**Finding the pressure that gives AlB5P6 (Amm2) a chosen lattice parameter c**

We want to find the pressure at which AlB5P6 (Amm2) has a lattice parameter c of 17.4669 Å, within 0.0050 Å. To find it, we use calculations with PBE+D3(BJ), carried out in the unnamed plane-wave code. Calculations are available only at the following settings: 0, 1, 2 and 4 GPa.

We start at 0 GPa and obtain 17.4946 Å. The value so far is too high. Since pressure usually shortens the lattice parameters, the next setting should lie on the side this indicates, so we try 2 GPa. It gives 17.4473 Å.

From a straight line through the two most recent results, the target lies at about 1.2 GPa. So the next run is at 1 GPa, the nearest available setting. It gives 17.4702 Å. The result lies within the tolerance, so no further runs are needed.